Which of 12 crystals of space group P3m1 that contain molybdenum has a c-axis product of resistivity and mean free path of 14.703 ×10⁻¹⁶ Ω m², within 0.400 ×10⁻¹⁶ Ω m²? The c-axis product of resistivity and mean free path is calculated for one candidate at a time, with PBEsol in VASP 6.6.1.

Each candidate has a known Fermi velocity. These values come from earlier calculations and are listed below.

\begin{tabular}{lr}
\hline
candidate & mean Fermi velocity (×10⁵ m/s) \\
\hline
NiWMo & 3.471 \\
WMoSiGe & 4.197 \\
TiMoSi & 3.110 \\
WMoSiB & 3.627 \\
CoNiMo & 3.065 \\
HfMoN & 5.847 \\
NbMoSiC & 2.752 \\
VMoC & 4.699 \\
TiMoN & 4.988 \\
RhIr2Mo & 4.454 \\
TaMoN & 5.592 \\
WMoGe & 3.007 \\
\hline
\end{tabular}

Among crystals of space group P3m1 that contain molybdenum, a higher Fermi velocity mostly goes with a smaller c-axis product of resistivity and mean free path. Earlier results show this. We use it to pick the next candidate.

The search begins with WMoGe. It gives 18.889 ×10⁻¹⁶ Ω m².

That is too high. So a crystal with a higher Fermi velocity comes next: WMoSiGe, whose Fermi velocity is 4.197 ×10⁵ m/s. It gives 13.725 ×10⁻¹⁶ Ω m².

Linear estimate: Fermi velocity near 3.972 ×10⁵ m/s. Of the remaining crystals, WMoSiB is closest (3.627 ×10⁵ m/s). The calculation gives 8.140 ×10⁻¹⁶ Ω m².

WMoSiB did not follow the trend. Its result lies further from the target. Clearly Fermi velocity is only part of the picture. The search goes on. To raise the value, the next candidate is CoNiMo, with a lower Fermi velocity of 3.065 ×10⁵ m/s. It gives 14.599 ×10⁻¹⁶ Ω m².

That is close enough to 14.703 ×10⁻¹⁶ Ω m². The search ends after four runs.